Question: at which biaxial strain in the (11-20) plane does the density of TiNb2MoN4 (P3m1) reach 7.56 g/cm³, within 0.01 g/cm³? We answer it with calculations using PBE in VASP. The available settings are -1, -0.5, 0, +0.5 and +1 %. There are no runs at any other setting.

The first calculation, at 0 %, yields 7.67 g/cm³. The value so far is too high. Since stretching a crystal usually lowers its density, the next setting to try is +0.5 %, on the side that this points to. It gives 7.62 g/cm³.

A straight line through the last two runs reaches the target at about +1.10 %. The nearest available setting is +1 %, which gives 7.56 g/cm³. That is close enough to 7.56 g/cm³, within the tolerance, so the search ends after three runs.

Written out in one place, the runs above in the order they were made:

| strain (%) | density (g/cm³) |
|---|---|
| 0 | 7.67 |
| 0.5 | 7.62 |
| 1 | 7.56 |